The target is a mean nearest-neighbour distance of 2.1220 Å for Na2CoRuO4 (C2/m), with a tolerance of 0.0007 Å. The biaxial strain in the (100) plane is varied between runs, each calculated with PET-OMat-S in UPET. At settings other than 0, +0.8, +1.6 and +2.4 %, no runs could be done.

The calculation at +1.6 % serves as a starting point and gives 2.1270 Å.

It is known that stretching a crystal usually moves its atoms apart. With the current value too high, the search therefore moves to 0 %, where the result is 2.1197 Å.

A straight line fitted through the two latest points meets the target near +0.50 %. The closest setting available, +0.8 %, yields 2.1234 Å.

The search ends without a setting that satisfies the tolerance. The results for 0 % and +0.8 %, which are neighbours in the available range, enclose the target of 2.1220 Å. The closer one belongs to +0.8 % and equals 2.1234 Å. The linear estimate for the target is +0.50 %.